The task is to find the biaxial strain in the (10-10) plane at which SrAlGeH (P3m1) has a volume per atom of 19.7 Å³, within 0.1 Å³. The calculations are carried out with MS2 in GPAW 26.7.0. The runs are restricted to -1, 0, +1 and +2 %, and no other settings can be used.

A first run at +2 % yields 20.0 Å³. Our value is too high. It is known that stretching a crystal usually gives it more volume, so the search continues with +1 %. This gives 19.7 Å³. The target of 19.7 Å³ is met within the tolerance, and the search ends here.